## Which biaxial strain in the (001) plane gives Na2GeO3 (Cmc2_1) the strain normal to the plane we want

This search looks for the biaxial strain in the (001) plane that gives Na2GeO3 (Cmc2_1) a strain normal to the plane of 1.6 %, within 0.3 %. All runs use r2SCAN in VASP. The available settings are -3, -1.5, +1.5 and +3 %, and no others can be run.

The first result, at +3 %, is -2.1 %. We know that a crystal that is stretched in a plane usually gets thinner across it. With the current value too low, that points toward +1.5 %, which comes out at -1.0 %. A linear estimate from the last two runs gives about -2.0 %. The nearest setting we can use is -1.5 %, and it gives 1.5 %. With that, the result is inside the tolerance and no further runs are needed.